For a set of 10 films that contain indium, a candidate with an ionisation energy of 4.7 eV, within 0.1 eV, was sought. The calculations were performed with VASP and PBE+D3(BJ), one candidate at a time. The structures used here were obtained from a preceding relaxation with PBEsol.

Earlier calculations provide the band gap for every candidate. These values are given below.

```
candidate          crystal structure                    film  band gap (eV)
GaIn2Sb3(11-20)                 P3m1                   9.0 Å           0.66
AlGaInAs3(010)                  Imm2                   8.2 Å           1.00
AlGaInN3(010)                     Cm                   9.7 Å           1.21
Ga3InP4(010)                      Cm                   3.9 Å           1.82
Ga2In3SbAs4(100)                Imm2                   8.5 Å           0.76
AlIn2Sb2P(010)                    Cm                   4.4 Å           1.48
Ga2InSb2As(11-20)               P3m1                   8.6 Å           0.73
Ga2InN3(100)                  Cmc2_1                   5.0 Å           1.16
In2SbAs(110)                       –  9 Å, Sb at the surface           0.65
AlIn2As3(100)                   Imm2                   8.4 Å           1.15
```

Candidates were selected with the help of earlier results for films that contain indium, which show that a larger band gap mostly coincides with a higher ionisation energy.

A value of 4.4 eV was obtained for the first candidate, In2SbAs(110). A crystal with a larger band gap was required, since the result was too low. For AlGaInAs3(010), with 1.00 eV, the calculation yielded 5.0 eV. Fitting a straight line to the last two results pointed to a band gap of about 0.82 eV. Next was Ga2In3SbAs4(100), with 0.76 eV, the nearest available. Result: 4.7 eV. Agreement within the tolerance was thereby obtained, and the search among the crystals was ended after three runs.